We want a crystal among 17 crystals that contain palladium whose formation energy is -1.441 eV/atom to within 0.080 eV/atom. Each candidate is calculated separately with PBE+U in VASP. The table lists the volume per atom of each candidate, taken from earlier calculations.

```
candidate      structure  volume per atom (Å³)
MnPdBi2O6           C2/c                 13.34
Cs2CoPdF6         I4/mmm                 18.66
EuPdSn              Pnma                 24.72
Gd3Pd20P6          Fm-3m                 16.05
MnPd3O4            Pm-3n                 11.99
V2PdO6                R3                 12.78
Eu2Pd5Ge4           Cmce                 20.30
Na3Mn2PdO6          C2/m                 11.54
Gd2Ga10Pd         I4/mmm                 19.63
Ba2Mn3Pd7O14        C2/m                 13.97
EuGaPd2             Pnma                 20.25
GdTl2Pd9            R-3m                 18.55
Gd2In16Pd4Pt3       Cmmm                 22.58
V2AgPdF11            P-1                 14.10
Gd2Pd3Pb2           Pbam                 22.89
V2PdO4              Imma                 11.91
Gd3Pd2SiAs2         Cmcm                 21.09
```

In earlier results on crystals that contain palladium, the formation energy was mostly higher for those with a larger volume per atom. This trend guides the choice. The first candidate is Na3Mn2PdO6, with a formation energy of -1.726 eV/atom. To raise the value, the next choice has a larger volume per atom: MnPdBi2O6, with 13.34 Å³, giving -1.495 eV/atom. This is the crystal the search was looking for. It took two runs.